# A target band gap among crystals that contain indium

This search goes through 11 crystals that contain indium to find a band gap of 2.021 eV, within 0.100 eV. One candidate is calculated at a time, using AM05 in SIESTA. The structures come from an earlier relaxation with r2SCAN.

The table below gives the mean atomic mass of each candidate, known in advance.

| candidate | structure | mean atomic mass (u) |
|---|---|---|
| In4GeSb2Se | I-42m | 106.80 |
| Sr2VInO6 | Fm-3m | 43.70 |
| Sr2NbInO6 | Fm-3m | 47.90 |
| In3SbAsP | Pmm2 | 95.35 |
| In3AgSb2Se2 | P-4m2 | 106.72 |
| In8Ge2Sb4SeS | Amm2 | 103.87 |
| Mg2GaIn3O8 | R-3m | 42.20 |
| Sr2TaInO6 | Fm-3m | 56.70 |
| YScInN3 | Imm2 | 48.45 |
| AlInAg2Te4 | I-4 | 108.49 |
| InNi3Au3Sn | Pmm2 | 125.06 |

Previous results for crystals that contain indium suggest a link: a higher mean atomic mass mostly comes with a smaller band gap. The choice of candidates follows this. First comes AlInAg2Te4, with a band gap of 0.676 eV. The result is below the target. A crystal with a lower mean atomic mass is next, In3SbAsP at 95.35 u, and it gives 0.000 eV. The result for In3SbAsP moved away from the target, against the rule of thumb. So the mean atomic mass is not all that counts. The search goes on. Since the value is too low, YScInN3 is chosen next for its lower mean atomic mass, 48.45 u. It gives 1.084 eV. The value lies below the target, so the next candidate needs a lower mean atomic mass. Mg2GaIn3O8, with 42.20 u, gives 2.006 eV. This crystal is the one that was looked for, and the search ends after four runs.